The mean nearest-neighbour distance of LaLuMgO4 (Aem2) should come to 2.0571 Å, give or take 0.0009 Å. We vary the pressure and compute the mean nearest-neighbour distance with SevenNet-l3i5+D3(BJ) in SevenNet 0.13.0. We can only run the calculations at 0, 2, 4 and 6 GPa.

Starting at 0 GPa yields 2.0699 Å.
Because pressure usually brings the atoms closer together, a result that is too high calls for a move toward 4 GPa. That run gives 2.0572 Å.
The value is close enough. The search ends after two runs.